At what pressure does the volume per atom of CaZr2PbO6 (Amm2) come to 12.460 Å³, within 0.060 Å³? To answer this, we carried out PBEsol calculations with VASP 6.6.1. The setting can take only the values 0, 4, 8 and 16 GPa, and no other values were available for the calculations.

The search begins at 0 GPa, with a result of 13.757 Å³. Our value is too high. We know that pressure lowers the volume per atom, so the next setting to try is 4 GPa, and it yields 13.333 Å³. The linear estimate based on the last two runs is about 12.2 GPa. At 16 GPa, the nearest setting available, the result is 12.462 Å³. This value is close enough to the target of 12.460 Å³, and no further runs are needed.

The following table gives the complete list of runs, kept in the order in which they were done.

```
pressure (GPa)  volume per atom (Å³)
0                             13.757
4                             13.333
16                            12.462
```